The aim is to find the strain along [11-20] under uniaxial stress at which the volume per atom of KNbO3 (R3m) reaches 12.87 Å³, within 0.01 Å³. Calculations with PET-OMAD-S in UPET 0.3.1 answer this. Calculations could be carried out at -2.4, -1.6, -0.8 and 0 % and at no other settings.

Run one is at -1.6 %, with a result of 12.80 Å³. The result so far is too low. It is known that stretching a crystal usually gives it more volume. The next run therefore uses 0 %. It gives 12.87 Å³. The result is within the tolerance. No further runs are needed.